The task is to pick, from 13 crystals with the half-Heusler structure, one with a Debye temperature of 337.5 K, allowing 10.0 K either way. The Debye temperature of each candidate is calculated with SevenNet-0 in SevenNet, one at a time. For each candidate, the mean nearest-neighbour distance is known from previous calculations. These values are collected here.

| candidate | mean nearest-neighbour distance (Å) |
|---|---|
| KInPd | 3.0104 |
| TiNiSb | 2.5776 |
| LuHgSn | 2.9642 |
| ZrCoP | 2.4808 |
| KInRh | 2.9565 |
| ErAgSn | 2.9121 |
| KInIr | 2.9546 |
| ErHgSn | 2.9800 |
| MgHgBi | 3.0405 |
| PdPtSi | 2.4849 |
| CoPtSi | 2.3957 |
| AlCoNi | 2.3714 |
| TiAlCu | 2.5158 |

To choose among the candidates, we relied on a trend seen in earlier results for crystals with the half-Heusler structure: a larger mean nearest-neighbour distance mostly goes with a lower Debye temperature. First we calculate ErHgSn, which gives 77.8 K. That lies below the target, so we move to AlCoNi, which has a smaller mean nearest-neighbour distance of 2.3714 Å. The calculation gives 338.0 K. With this result the crystal meets the requirement, and the search stops.